Finding the biaxial strain in the (001) plane that gives TiAs (rock salt) a chosen density

We want to find the biaxial strain in the (001) plane at which TiAs (rock salt) has a density of 6.21 g/cm³, give or take 0.03 g/cm³. To find it, we run WC calculations in Quantum ESPRESSO. The available settings are limited to -4.5, -3, -1.5 and 0 %.

We start at -3 % and get 6.40 g/cm³. Our current value is too high, and stretching a crystal usually lowers its density. The search therefore moves to -1.5 %, which gives 6.23 g/cm³. This lies within the tolerance around the target of 6.21 g/cm³, and the search stops after two runs.